Finding a crystal with a chosen cohesive energy among crystals of two elements

This section describes a search over 12 crystals of two elements. The target is a cohesive energy of 2.8 eV/atom, with a tolerance of 0.1 eV/atom, and each cohesive energy is computed with AFQMC in the unnamed plane-wave code, one candidate at a time.

We start from the known mean atomic mass of each candidate, listed here.

```
candidate     structure  mean atomic mass (u)
BAs         zinc blende                 42.87
Mg2C       antifluorite                 20.21
GaAs        zinc blende                 72.32
CaF2           fluorite                 26.02
PbTe        zinc blende                167.40
MgO           CsCl type                 20.15
GaSb        zinc blende                 95.74
CdS           rock salt                 72.23
BeS         zinc blende                 20.54
ZnTe        zinc blende                 96.49
CaO           rock salt                 28.04
CdTe        zinc blende                120.00
```

In crystals of two elements, as earlier results show, the cohesive energy mostly decreases as the mean atomic mass becomes higher. This served as our guide in the search.

The search begins with BAs. Its cohesive energy is 4.6 eV/atom. Too high, so we move to a higher mean atomic mass. The candidate CdTe has 120.00 u and gives 2.3 eV/atom. A straight-line estimate through the latest two results gives a mean atomic mass of about 103.23 u. Of the candidates not yet calculated, ZnTe lies nearest, at 96.49 u, and yields 2.5 eV/atom. The next candidate is chosen with a straight line through the last two results, which meets the target at a mean atomic mass of about 61.23 u. This is closest to CdS (72.23 u), which gives 2.8 eV/atom. This is within the tolerance of the target value, so this crystal is the one we wanted and no further candidates need to be checked.